Status of the search among films that contain cobalt for a wanted density of states near the Fermi level

Among 12 films that contain cobalt, I am looking for one with a density of states near the Fermi level of 0.967 states/eV per atom, within 0.020 states/eV per atom. I calculate the density of states near the Fermi level one candidate at a time with PBEsol in the unnamed code. Here are the known values of the mean nearest-neighbour distance for the candidates, taken from earlier calculations.

```
candidate	crystal structure	film	mean nearest-neighbour distance (Å)
CoPtGe2(010)	–	7 Å, Co at the surface	2.31
CoNiSi4(11-20)	R-3m	5.7 Å	2.29
AlCoRh2(100)	–	8 Å, Al at the surface	2.52
CoNiSi2(100)	P2_1	4.4 Å	2.27
CoNiRh2(001)	–	8 Å, Ni at the surface	2.51
VCo2WSi2(010)	Pmc2_1	13.6 Å	2.32
CoCu4(100)	C2/m	3.6 Å	2.44
Fe5CoNi4(110)	P2/m	8.5 Å	2.41
Fe2Co3NiIr(100)	–	10 Å, Ir at the surface	2.43
Ta2CoRu(110)	P4/mmm	4.3 Å	2.47
CrCo2Pd3O6(010)	C2/m	12.8 Å	1.90
CoCu2Ag(11-20)	P-6m2	5.2 Å	2.42
```

I used a trend from earlier results for films that contain cobalt. Those with a larger mean nearest-neighbour distance mostly also have a higher density of states near the Fermi level. The first candidate is CoNiRh2(001), with a density of states near the Fermi level of 1.502 states/eV per atom. Above target, so the next candidate is CoNiSi2(100), with a smaller mean nearest-neighbour distance of 2.27 Å. It gives 0.578 states/eV per atom. A straight line through the last two results puts the target at a mean nearest-neighbour distance of about 2.37 Å. Of the remaining candidates, Fe5CoNi4(110) comes nearest (2.41 Å), and it gives 0.973 states/eV per atom. With this result, I have found the crystal I was looking for, after three runs.